Which of the crystals of space group F-43m that contain tin has the wanted formation energy?

Task: among 9 crystals of space group F-43m that contain tin, find one with a formation energy of -0.48 eV/atom, within 0.08 eV/atom. Each candidate is calculated separately with r2SCAN in VASP.

The table below lists the mean nearest-neighbour distance of every candidate, taken from earlier calculations.

| candidate | mean nearest-neighbour distance (Å) |
|---|---|
| Ni2AuSn | 2.680 |
| Mg2AuSn | 2.990 |
| GeSnO4 | 1.764 |
| Ni2AgSn | 2.670 |
| GeSn14C | 2.615 |
| BaNaSnBiO6 | 2.228 |
| LaScTiSnO6 | 2.126 |
| Cd4SiSnO8 | 1.944 |
| Ni2CuSn | 2.569 |

For crystals of space group F-43m that contain tin, the mean nearest-neighbour distance and the formation energy mostly rise together in earlier results, with a larger mean nearest-neighbour distance going with a higher formation energy. The choice below follows this.

First, Ni2AgSn is calculated, giving 0.15 eV/atom. With the value above the target, Ni2CuSn is chosen for its smaller mean nearest-neighbour distance of 2.569 Å. It yields -0.02 eV/atom. Taking a straight line through the last two points, the target falls at a mean nearest-neighbour distance of about 2.296 Å. Nearest among the rest is BaNaSnBiO6 at 2.228 Å, giving -1.82 eV/atom. After three runs, the search stops without a match. The results so far and the rule behind the search say that the wanted crystal should have a mean nearest-neighbour distance between 2.228 Å and 2.569 Å. None of the untried candidates falls in that range. The closest result was that of Ni2CuSn, with -0.02 eV/atom.